## Matching a target formation energy within crystals that contain zinc

Among 12 crystals that contain zinc we look for a crystal whose formation energy is -0.276 eV/atom to within 0.060 eV/atom. Each candidate is calculated separately with MACE-MPA-0, using MACE. Earlier calculations have already determined the volume per atom of each candidate. These values are listed here.

<table>
<tr><th>candidate</th><th>structure</th><th>volume per atom (Å³)</th></tr>
<tr><td>MgHfZnSiO6</td><td>R3</td><td>10.31</td></tr>
<tr><td>ZnCu2O3</td><td>Pmmn</td><td>10.80</td></tr>
<tr><td>ZnCuGe2O6</td><td>R3</td><td>9.96</td></tr>
<tr><td>MgZn5Te6</td><td>Cm</td><td>30.72</td></tr>
<tr><td>ZnGeAsP</td><td>P3m1</td><td>21.99</td></tr>
<tr><td>SrHfZnCd3Sb4</td><td>Pm</td><td>26.85</td></tr>
<tr><td>ZnNi2PdSb4</td><td>P2/m</td><td>19.73</td></tr>
<tr><td>Zn2CdO3</td><td>R3</td><td>13.81</td></tr>
<tr><td>ZnGe3O4</td><td>Cmmm</td><td>12.86</td></tr>
<tr><td>MgZn2Te3</td><td>P-3m1</td><td>24.79</td></tr>
<tr><td>ZnGa2GeO6</td><td>P-6m2</td><td>11.36</td></tr>
<tr><td>ZnIrAs2</td><td>R3m</td><td>22.27</td></tr>
</table>

The choice is guided by a trend seen in earlier results for crystals that contain zinc: where the volume per atom is larger, the formation energy is mostly higher. For ZnCu2O3, chosen first, the result is -0.910 eV/atom. Since the value falls short of the target, we turn to a crystal with a larger volume per atom, Zn2CdO3 (13.81 Å³). Its result is -1.402 eV/atom. The result for Zn2CdO3 moved away from the target, contrary to the rule of thumb. The volume per atom is therefore not all that determines the result. The search continues. A candidate with a larger volume per atom should bring the value up. The next one is MgZn2Te3, whose volume per atom is 24.79 Å³, and it gives -0.395 eV/atom. The last two points, taken on a straight line, give about 26.09 Å³ as the volume per atom for the target. The nearest remaining crystal is SrHfZnCd3Sb4, at 26.85 Å³, and it yields -0.239 eV/atom. This matches the target of -0.276 eV/atom within the tolerance. The crystal sought has been found.